This search asks at which pressure the band gap of Li2TaNbO6 (R3) reaches 5.87 eV, within 0.01 eV. PBEsol0 calculations in the unnamed code answer it. A prior relaxation with PBEsol provides the crystal structures for these calculations. A run is possible at 0, 2, 4, 6 and 8 GPa, and at no setting in between or beyond.

Starting at 8 GPa, the calculation gives 5.92 eV.

A value that is too high at the outermost setting leaves only one direction open. The search therefore tries 4 GPa next and obtains 5.82 eV.

A straight line through the last two runs reaches the target at about 6.0 GPa. The nearest available setting is 6 GPa, which gives 5.87 eV.

The result is close enough to the target, and no further run is needed.